The objective was a band gap of 7.481 eV (tolerance 0.020 eV) for SiH9C3Cl (P2_1/m), adjusted through the pressure. Runs were done in VASP with HSE06+D3. Runs were possible only at 0, 0.5, 1 and 1.5 GPa.

The first run, at 0 GPa, gave 7.242 eV. The search started from an end setting, where the value was found to be too low. This left settings on one side only. 0.5 GPa followed and yielded 7.375 eV. By linear estimate from the two latest runs, the target lay near 0.90 GPa. The next run used 1 GPa and gave 7.487 eV. The tolerance was met, and the search ended here.